## Searching crystals of four elements for a target formation energy

Among 8 crystals of four elements, we look for one with a formation energy of -0.311 eV/atom, to within 0.040 eV/atom. Candidates are calculated one after another with MACE-MPA-0 in MACE 0.3.16.

Before the search, the mean nearest-neighbour distance of each candidate is known from previous calculations, as listed below.

```
candidate,mean nearest-neighbour distance (Å)
MnCoSiGe (P2_1),2.34
Ge6Te3Se2S (C2),2.69
Ba2Au3Bi3O8 (R32),2.37
Ba3HfTi2O9 (P4/mmm),2.19
AlIn3As2N2 (P3m1),2.28
AlGa3As2P2 (Pm),2.41
MnFeCo3Pd3 (P2/m),2.60
GaIn2AsP2 (Cm),2.51
```

Earlier results for crystals of four elements show that those with a larger mean nearest-neighbour distance mostly have a higher formation energy. This guides the choice of the next candidate. First comes MnFeCo3Pd3, whose formation energy is -0.004 eV/atom. The value exceeds the target. A crystal with a smaller mean nearest-neighbour distance is next, GaIn2AsP2 with 2.51 Å, and it gives -0.273 eV/atom. The match is within the tolerance, so the search over crystals is complete.